Candidates are calculated one after another until one has a density of 7.69 g/cm³, within 0.30 g/cm³. The pool holds 12 crystals that contain nitrogen. The method is SevenNet-0 in SevenNet.

The mean atomic mass of each candidate is already known. The table lists it.

| candidate | structure | mean atomic mass (u) |
|---|---|---|
| YSc2InN4 | I4/mmm | 43.71 |
| YGa2InN4 | P-42m | 49.90 |
| NbMo2N3 | P-6 | 54.47 |
| YAl4N5 | R-3m | 26.69 |
| TaN | P-62m | 97.48 |
| AlGa6N7 | C2/m | 38.81 |
| Nb2CN | Imm2 | 52.96 |
| Cd2Ge2N3Cl3 | R3 | 51.85 |
| Ti2CN | Pmmn | 30.44 |
| Sc2AlN3 | P-3m1 | 26.49 |
| ZrHf2NbN4 | P4/mmm | 74.64 |
| Na2AgN | P4/mmm | 41.96 |

This search draws on earlier results for crystals that contain nitrogen. In those, the density was mostly higher when the mean atomic mass was higher. The next candidate is chosen accordingly. The first candidate is TaN. Its density comes out as 14.02 g/cm³. This is above the target. The next candidate should have a lower mean atomic mass. The choice is NbMo2N3 (54.47 u), which gives 8.07 g/cm³. The linear estimate from the last two results is a mean atomic mass of roughly 51.72 u. Cd2Ge2N3Cl3, with 51.85 u, is the closest of those left, and its result is 4.96 g/cm³. The result falls short. Next comes Nb2CN, with a higher mean atomic mass of 52.96 u. The calculation gives 7.63 g/cm³. With this result the search is complete after four runs. This crystal is the answer.